### Adjusting the pressure to set the lattice parameter c of TiSe5 (Cmcm)

For TiSe5 (Cmcm), the goal is a lattice parameter c of 12.08 Å within 0.01 Å, and r2SCAN+D3(BJ) calculations in GPAW are used to find the pressure that achieves it. Only the settings 0, 0.5, 1 and 1.5 GPa were available for the calculations, and any answer must be drawn from them.

A first calculation at 0 GPa gives 12.12 Å. The value so far was too high. Because pressure usually shortens the lattice parameters, the next run used 0.5 GPa, which gave 12.08 Å. After two runs, the setting 0.5 GPa gives 12.08 Å, which meets the target of 12.08 Å.